We want to find the biaxial strain in the (10-10) plane at which the density of InAgAu2Sn (P3m1) comes to 10.680 g/cm³, to within 0.006 g/cm³, and use PET-OMat-S calculations in UPET 0.3.1 for this purpose. The calculations can only be run at the following settings: -2.4, -1.2, 0, +1.2 and +2.4 %.

We start at 0 % and obtain 10.725 g/cm³.

Our current result is too high. We know from physics that stretching a crystal usually lowers its density. This points to +2.4 % as the next setting, and the calculation gives 10.681 g/cm³.

Since this lies within the tolerance, no further runs are needed. In total the search took two runs.